The goal here is to find, among 10 crystals of space group Pmm2, a crystal with a transverse speed of sound of 4.919 km/s, within 0.100 km/s. Each candidate is calculated separately with r2SCAN in the unnamed plane-wave code. We already have the mean atomic mass for all candidates, as listed below.

| candidate | mean atomic mass (u) |
|---|---|
| Si7C | 26 |
| Si7Ge | 34 |
| TaNbCN | 75 |
| Nb5VCoRh | 85 |
| TaMoN2 | 76 |
| VWC2 | 65 |
| AlTlAsP | 84 |
| MgCdSeS | 62 |
| AgIrW2 | 167 |
| PtRuW2 | 166 |

Among crystals of space group Pmm2, earlier results suggest that the transverse speed of sound is mostly lower when the mean atomic mass is higher. The search makes use of this trend.

The search starts with TaMoN2, which gives 4.047 km/s.

The value lies below the target. We therefore choose a crystal with a lower mean atomic mass, namely Si7Ge (34 u), which gives 4.967 km/s.

Since this is close enough to 4.919 km/s, we have found the crystal and stop here after two runs.